We had 11 crystals that contain niobium and wanted one with a density of 6.03 g/cm³, give or take 0.20 g/cm³. Each candidate took its own PBEsol calculation in VASP 6.6.1, one after the other.

The mean atomic mass of every candidate was already known and was listed as follows.

| candidate | structure | mean atomic mass (u) |
|---|---|---|
| NbGe | rock salt | 82.77 |
| ZrHfNb2W2 | Imm2 | 137.20 |
| Nb2GeO6 | R3 | 39.38 |
| TiNbSi4 | I4/mmm | 42.19 |
| Ti2Nb2CoRu3 | Fmmm | 80.46 |
| Li2TaNbSe6 | R-3 | 76.16 |
| YNbC2 | R-3m | 51.46 |
| Nb3Al8 | C2/m | 44.96 |
| Ti3Nb3Si2C4 | P3m1 | 43.88 |
| Nb2CrCo3 | P6_3/mmc | 69.10 |
| Sr2HfNbO6 | I4/m | 54.26 |

Among crystals that contain niobium, earlier results showed a higher mean atomic mass mostly going with a higher density, and that guided which candidate we picked.

We picked YNbC2 to start with, and it came out at 6.63 g/cm³.

With the result above the target, we chose Ti3Nb3Si2C4, which had a lower mean atomic mass at 43.88 u, and got 5.95 g/cm³.

That matched the target of 6.03 g/cm³, and the search ended after two runs.